It is asked at which pressure the lattice parameter a of Al8Sb4AsP3 (R3m) reaches 8.1371 Å, within 0.0090 Å. The question is answered by calculations with PBEsol in VASP. The settings open to calculation are restricted to 0, 1.5, 3 and 4.5 GPa.

The search is begun at 0 GPa, where 8.2522 Å is obtained. Because the current result is too high and pressure usually shortens the lattice parameters, the search proceeds to 1.5 GPa. The value found there is 8.1898 Å. A straight line through the last two runs reaches the target at about 2.8 GPa. The nearest available setting is 3 GPa, which gives 8.1326 Å. With this result the target of 8.1371 Å is reached within the tolerance, and the search is ended.

The following table records all of the runs described above, in chronological order.

| pressure (GPa) | a (Å) |
|---|---|
| 0 | 8.2522 |
| 1.5 | 8.1898 |
| 3 | 8.1326 |